# Finding the strain along [010] under uniaxial stress that gives Ge2SnTe2Se (Cm) a chosen transverse strain

Using r2SCAN in VASP 6.6.1, we look for the strain along [010] under uniaxial stress that brings the transverse strain of Ge2SnTe2Se (Cm) to 0.68 %, within 0.06 %. You may choose only among -1.5, -0.75, +0.75 and +1.5 %, since no other settings can be run.

As a starting point, we take −0.75 %. The result is 0.37 %. To correct a value that is too low, we use the fact that a crystal that is stretched in one direction usually shrinks across it. This leads to −1.5 %, and the run gives 0.67 %. That is close enough to 0.68 %, and no further runs are needed.